We want a crystal with a volume per atom of 21.466 Å³, give or take 1.000 Å³, from a set of 12 crystals of space group Cmcm that contain bismuth. Each candidate gets its own MACE-MPA-0 calculation in MACE.

The table below gives the mean atomic mass of each candidate, which is known beforehand.

| candidate | mean atomic mass (u) |
|---|---|
| Ba4BiAs | 138.9 |
| K2AgBi | 98.8 |
| CaBi2 | 152.7 |
| AgBi2 | 175.3 |
| LiBi2 | 141.6 |
| CuBiSCl2 | 75.1 |
| Ba4BiP | 131.5 |
| K2AuBi | 121.0 |
| BiPO4 | 50.7 |
| Ba4BiSb | 146.7 |
| SrCuBiS3 | 76.1 |
| ScBiSO2 | 63.6 |

We can use a trend seen before in crystals of space group Cmcm that contain bismuth: a higher mean atomic mass mostly comes with a larger volume per atom. It points to the next candidate.

1. We start with Ba4BiAs and get 42.203 Å³.
2. The last result sits above the target. Next comes BiPO4, with its lower mean atomic mass of 50.7 u, and it gives 13.838 Å³.
3. By a linear estimate, the target needs a mean atomic mass of about 74.4 u. Among the remaining crystals, CuBiSCl2 is closest at 75.1 u. Its result is 22.823 Å³.
4. The result is too high. We move to ScBiSO2, whose mean atomic mass is lower at 63.6 u, and get 16.208 Å³.

The window for the mean atomic mass is 63.6 u to 75.1 u, based on the results so far and the rule guiding the search. Checked against the untried candidates, it comes up empty. The nearest value we found was 22.823 Å³, for CuBiSCl2. The search ends without a match.